The task is to pick, from 12 crystals that contain nitrogen, a crystal whose band gap is 1.1 eV, within 0.1 eV. The band gap is computed with rSCAN in GPAW 26.7.0, one candidate after another. For the structures themselves, a relaxation with PBEsol was done first, and these calculations start from it.

Each candidate's mean atomic mass is known beforehand and shown below.

| candidate | structure | mean atomic mass (u) |
|---|---|---|
| Si5PbN8 | F-43m | 32.83 |
| InBN2 | P-4m2 | 38.41 |
| Co3InN | Pm-3m | 61.13 |
| Al2GaP2N | I-4m2 | 33.27 |
| ScInN2 | P-4m2 | 46.95 |
| AlGaPN | Pmc2_1 | 35.42 |
| YGaN2 | P3m1 | 46.66 |
| TaMo2CN2 | P-6m2 | 68.81 |
| TiSiN2O | Cc | 23.99 |
| GaInAsN | Pmm2 | 68.37 |
| NbN | rock salt | 53.46 |
| ZrTiSi2N4O2 | P1 | 28.33 |

Earlier results show that, for crystals that contain nitrogen, those with a higher mean atomic mass mostly have a smaller band gap. The choice of candidates follows this.

1. First up is TaMo2CN2, and its band gap is 0.0 eV.
2. This is too low. Going to a lower mean atomic mass leads to NbN, at 53.46 u, which gives 0.0 eV.
3. Since the result is too low, I moved to a crystal with a lower mean atomic mass, namely AlGaPN (35.42 u), which gives 1.2 eV.

With this result the crystal counts as a match for 1.1 eV, and no further candidates need to be checked.